## Screening crystals of space group R-3m by elastic constant C11

The task is to find, among 8 crystals of space group R-3m, a crystal whose elastic constant C11 is 386.0 GPa within 10.0 GPa. Each candidate is calculated in turn with SevenNet-l3i5+D3(BJ), using SevenNet 0.13.0.

From earlier calculations, the candidates have the following volumes per atom:

```json
[
  {"candidate": "Bi2Te3", "volume per atom (Å³)": 33.553},
  {"candidate": "ZrSi5N8", "volume per atom (Å³)": 9.156},
  {"candidate": "Bi8Se9", "volume per atom (Å³)": 28.898},
  {"candidate": "Sc5Al3N8", "volume per atom (Å³)": 10.050},
  {"candidate": "Zr3HfS8", "volume per atom (Å³)": 22.311},
  {"candidate": "Ge5SnN8", "volume per atom (Å³)": 10.654},
  {"candidate": "Bi2Se3", "volume per atom (Å³)": 28.262},
  {"candidate": "Mg4ZnO5", "volume per atom (Å³)": 9.437}
]
```

For crystals of space group R-3m, earlier results link volume per atom and elastic constant C11: where the volume per atom is larger, the elastic constant C11 is mostly lower. This trend guides the choice.

For the first candidate, Bi2Te3, the result is 61.0 GPa. Too low, so we move to a smaller volume per atom. For Ge5SnN8, with 10.654 Å³, the result is 394.4 GPa. The match is within the tolerance, so the search over crystals is complete.